### Screening crystals of space group I-42m by Debye temperature

Question: which of 11 crystals of space group I-42m has a Debye temperature of 292.8 K, within 10.0 K? The Debye temperature is calculated one candidate at a time with MACE-MPA-0 in MACE. From earlier calculations, the volume per atom of each candidate is known:

```
candidate	volume per atom (Å³)
Zn3CdO4	13.42
Al4As3P	22.66
MnCu2PbS4	20.94
In2CdGeSb4	34.39
Zn2GaAgTe4	30.76
In2CdGeP4	24.89
In2CdGeAs4	28.11
Cu2ZnSnS4	20.41
In2CdGeBi4	37.58
Al4AsP3	21.28
Ba6SiGeO10	17.86
```

For crystals of space group I-42m, earlier results link volume per atom and Debye temperature: where the volume per atom is larger, the Debye temperature is mostly lower. This sets the order of the search. The first candidate is MnCu2PbS4. Its Debye temperature comes out as 161.3 K. The result is too low. Moving to a smaller volume per atom, Zn3CdO4 at 13.42 Å³ gives 339.4 K. From the last two results on a straight line, the target lies at about 15.39 Å³ in volume per atom. The run on Ba6SiGeO10 (17.86 Å³) gives 313.6 K. Too high, so a crystal with a larger volume per atom is next: Cu2ZnSnS4 (volume per atom 20.41 Å³). It gives 292.0 K. This crystal meets the target within the tolerance. The search stops here.